Solution: choosing the shear strain between [001] and [110] that gives MnNi (CsCl type) its wanted mean nearest-neighbour distance

The task is to find the shear strain between [001] and [110] at which MnNi (CsCl type) has a mean nearest-neighbour distance of 2.4875 Å, within 0.0030 Å. The runs use PET-OMat-S in UPET. The setting must be one of 0, +1.5, +3 and +4.5 %, as no other runs are possible.

The first run, at 0 %, gives 2.5223 Å. Result of the first run: too high, at an extreme setting. That leaves the settings on one side only. Next: +3 %, which gives 2.4867 Å.

Since this lies within the tolerance of the target value, no further runs are needed. For exactly 2.4875 Å, interpolation between the runs suggests about +2.93 %.